At which pressure does the density of Li2NbBiSe6 (P4/m) come to 5.248 g/cm³, within 0.009 g/cm³? Calculations with PBEsol in VASP 6.6.1 answer this. Runs can only be set up at the following settings: 0, 0.5, 1 and 2 GPa.

A first calculation at 0 GPa yields 5.176 g/cm³.

So far the result is too low, and it is known that pressure raises the density. The search therefore continues with 0.5 GPa and obtains 5.221 g/cm³.

Next, a linear estimate from the last two runs gives about 0.80 GPa, so the run is made at 1 GPa. It gives 5.265 g/cm³.

No setting meets the tolerance. The target of 5.248 g/cm³ lies between the results for 0.5 GPa and 1 GPa, two neighbouring settings, but neither is close enough. The closer one is 1 GPa, with 5.265 g/cm³. A straight line between the two results reaches 5.248 g/cm³ at about 0.81 GPa.

All the runs from this section are collected in the following table, in the order they were carried out.

| pressure (GPa) | density (g/cm³) |
|---|---|
| 0 | 5.176 |
| 0.5 | 5.221 |
| 1 | 5.265 |